This entry seeks a crystal with a maximum zone-centre phonon frequency without LO shift of 927 cm⁻¹, within 30 cm⁻¹, among 14 crystals of space group R-3. Each candidate is calculated in turn with PBEsol, using VASP.

The table below lists the volume per atom for each candidate, taken from earlier calculations.

| candidate | volume per atom (Å³) |
|---|---|
| La2MgGeO6 | 11.618 |
| MgTiBi2O6 | 12.219 |
| Sr2ScTaO6 | 13.011 |
| La2InFeO6 | 12.962 |
| AlGaIn2O6 | 10.532 |
| MgSiS3 | 17.595 |
| MgCdC2O6 | 10.299 |
| CaSnB2O6 | 11.025 |
| WTeO6 | 12.289 |
| MgSiO3 | 8.835 |
| TaHO3 | 11.285 |
| Na2MgC2O6 | 10.449 |
| Ba2SrWO6 | 15.603 |
| NaBrF6 | 13.494 |

Among crystals of space group R-3, a larger volume per atom has mostly gone with a lower maximum zone-centre phonon frequency without LO shift in earlier results, and the choice is guided by this. The first calculation, for Sr2ScTaO6, yields 828 cm⁻¹. With the result below the target, WTeO6 follows, having a volume per atom of 12.289 Å³, which is smaller. Its result is 944 cm⁻¹. This crystal meets the target within the tolerance and is the one sought, found after two runs.